This work finds, by PBEsol calculations with VASP 6.6.1, the biaxial strain in the (001) plane for which the density of Fe3PdN (Pm-3m) equals 8.552 g/cm³ to within 0.020 g/cm³. We considered exclusively the values -1.5, 0, +1.5 and +3 %.

The first run, at 0 %, gives 8.719 g/cm³. Because stretching a crystal usually lowers its density, a result that is too high points to +1.5 % as the next setting. This run gives 8.556 g/cm³. This lies within the tolerance of the target, so the search ends after two runs.